Among 11 crystals of four elements, which one has a band gap of 4.5 eV to within 0.1 eV? I find out by calculating candidates one by one with AM05, in Quantum ESPRESSO 7.5. The mean atomic mass of each candidate is already known and is listed below.

```
candidate   structure  mean atomic mass (u)
Ga4SbAsP2       P-42m                  67.2
Be2Hg2SeS3       P3m1                  74.3
LiMgOs2O6         R32                  50.8
Cs2TaNbO6      P4/mmm                  63.6
TaMoCN           P3m1                  75.7
Sc2AlInN4        Pmmm                  36.0
Sc2SiGeO7          Cm                  27.5
Ca2AuBrO2        R-3m                  64.8
In4SbAsP2       P-42m                  89.7
Cd3HgSeS3        P3m1                  89.1
InBSbN           P3m1                  65.3
```

In earlier results for crystals of four elements, crystals with a higher mean atomic mass mostly had a smaller band gap. I rely on this when picking the next candidate.

1. For Sc2AlInN4, the first candidate, the result is 0.8 eV.
2. To bring the value up I take Sc2SiGeO7, whose mean atomic mass of 27.5 u is lower. It yields 4.5 eV.

This is the crystal I was looking for.